# Screening films that contain magnesium by ionisation energy

The question is which of 11 films that contain magnesium has an ionisation energy of 6.621 eV, to within 0.080 eV. We answer it with r2SCAN calculations in VASP 6.6.1, one candidate at a time.

The table below lists the band gap of each candidate from earlier calculations.

```
candidate	crystal structure	film	band gap (eV)
MgHgTe2(11-20)	R3m	9.2 Å	1.641
MgF2(001)	Pa-3	7.4 Å	6.490
MgZnSeS(11-20)	P3m1	8.0 Å	3.183
Mg3Se2S(10-10)	P-3m1	9.8 Å	1.077
MgPbSe2(11-20)	R-3m	8.1 Å	2.136
MgSiN2(11-20)	R-3m	8.5 Å	2.931
Mg2Ge(111)	antifluorite	3.7 Å	1.050
MgZn3Cd2S6(10-10)	P31m	5.9 Å	2.953
MgCdSe2(11-20)	R3m	4.3 Å	2.928
MgHgTeSe(11-20)	R3m	8.9 Å	1.822
MgSc2GeO6(010)	P2_1/c	8.0 Å	3.514
```

We rely on earlier results for films that contain magnesium, in which a larger band gap mostly accompanies a higher ionisation energy, to select among the candidates.

1. We start with MgZnSeS(11-20), whose ionisation energy comes out at 6.368 eV.
2. Since the result is too low, the next candidate has a larger band gap. For MgSc2GeO6(010) (3.514 eV), we obtain 6.586 eV.

The result identifies this crystal as the one sought.